Choice of pressure for a set density of TiMnO3 (R3c)

This entry seeks the pressure at which TiMnO3 (R3c) has a density of 4.796 g/cm³. A deviation of 0.010 g/cm³ is accepted. The runs use r2SCAN in VASP. Only the settings 0, 2, 4 and 8 GPa are available for runs.

Starting at 0 GPa gives a value of 4.690 g/cm³.
The result up to now is too low. The relevant fact is that pressure raises the density. This points toward 2 GPa. At 2 GPa the value is 4.743 g/cm³.
The last two runs define a straight line. It meets the target at about 4.0 GPa. At 4 GPa, the nearest setting, the value is 4.792 g/cm³.
The result matches the target of 4.796 g/cm³ within the tolerance. The search stops after three runs.